### Volume per atom of SiGe2SnO8 (Cmmm) as a function of strain along [010] under uniaxial stress

This search looks for the strain along [010] under uniaxial stress at which the volume per atom of SiGe2SnO8 (Cmmm) comes to 9.74 Å³, to within 0.01 Å³. PBEsol calculations, run in VASP. We can compute at -1.6, -0.8, 0, +0.8 and +1.6 %, and at no setting in between.

First run at 0 % gives 9.67 Å³. As stretching a crystal usually gives it more volume, a value that is too low calls for a step toward +1.6 %. That run gives 9.80 Å³. Drawing a line through the last two results gives about +0.86 %. At +0.8 % the result is 9.73 Å³. This is within tolerance of the target, so the search ends.